# Tuning the birefringence of Sr2H2BrCl (P4mm) through the pressure

For Sr2H2BrCl (P4mm), the goal is a birefringence of 0.0122, with a tolerance of 0.0006. The setting to vary is the pressure, and each run is a PBEsol calculation in VASP. The available runs cover 0, 4, 8, 12 and 16 GPa and nothing in between.

The first run, at 0 GPa, gives 0.0051. The search began at one boundary of the settings, where the value proved too low. Moving to the only side left, it tries 4 GPa and finds 0.0099. The result is closer, but not yet at the target, so we continue to 8 GPa and get 0.0121. With the target reached within the tolerance, no further runs are needed. In total the search took three runs.